**Selecting a crystal by density from among crystals that contain oxygen**

Among 12 crystals that contain oxygen, we look for one whose density lies within 0.1 g/cm³ of 7.2 g/cm³. The calculations use UPET at the PET-OMat-S level, one candidate at a time.

The candidates, with their known values of mean atomic mass, are as follows.

| candidate | structure | mean atomic mass (u) |
|---|---|---|
| WTeO6 | Cmmm | 50.9 |
| NbVBi2O8 | I-4m2 | 57.5 |
| Li3NbO4 | I-42m | 22.2 |
| La2CoRuO6 | P2_1/c | 53.4 |
| HfSn5O6 | P-6 | 72.3 |
| CuBiTeO | P4/nmm | 104.0 |
| Li2FeCuO4 | I-4m2 | 24.7 |
| MgRh2O4 | spinel | 42.0 |
| Y4Zr3HfO14 | R-3m | 46.9 |
| ZrHfO4 | Cm | 55.6 |
| SrNdCoO4 | I4mm | 50.7 |
| SnO | C2/m | 67.4 |

The search draws on a trend seen in earlier results for crystals that contain oxygen, where a higher mean atomic mass mostly comes with a higher density.

First, MgRh2O4 is calculated, giving 6.1 g/cm³. As the value falls short of the target, a crystal with a higher mean atomic mass is chosen next. This is NbVBi2O8, at 57.5 u, and the result is 6.1 g/cm³. The result lies below the target. We therefore move to a higher mean atomic mass and try HfSn5O6 (72.3 u), which gives 7.2 g/cm³. That matches the target within the tolerance, and the search stops.